Which biaxial strain in the (0001) plane gives GeC (wurtzite) a minimum direct gap of 4.5 eV, within 0.1 eV? Runs with HSE06@PBE in GPAW settle this. Before these calculations, the structures were relaxed with PBEsol. The runs are restricted to -2.25, -1.5, -0.75 and 0 %, and no other settings are available.

A first calculation at -2.25 % yields 4.7 eV. The first run, at the outermost setting, gave a value that is too high. With that, the search can only move in one direction. Next comes -1.5 %, with a result of 4.5 eV. That lies within the tolerance, and the search is complete after two runs.